Which of 10 crystals of four elements has an entropy at 298 K of 31.5 J/(K·mol of atoms), within 0.8 J/(K·mol of atoms)? The entropy at 298 K is calculated for one candidate at a time with PET-OMAD-S in UPET.

The mean atomic mass of each candidate is already known and is listed below.

```
candidate            mean atomic mass (u)
ZrHf3Ni4Sn4 (P-43m)                   111
BaSrLi2P2 (Imm2)                       50
GaIn2Sb2P (I-4m2)                      96
Li4Al4Si3Ge (P-43m)                    24
SrCaCu4Si4 (Cmmm)                      49
NaLi2Rh3O6 (C2/m)                      37
AlInCdSe4 (I-4)                        81
YScAlN3 (P3m1)                         34
K2Mg2SbP (Imma)                        47
YSc3Ni4Bi4 (P-43m)                    108
```

Among crystals of four elements, a higher mean atomic mass has in earlier results mostly gone together with a higher entropy at 298 K. The search makes use of this tendency.

The first candidate is SrCaCu4Si4, with an entropy at 298 K of 29.0 J/(K·mol of atoms). Being too low, the last result points to a higher mean atomic mass. BaSrLi2P2, with 50 u, is calculated next and gives 31.8 J/(K·mol of atoms). Since the value is sufficiently close to the target of 31.5 J/(K·mol of atoms), this is the crystal that was being looked for. The search required two runs.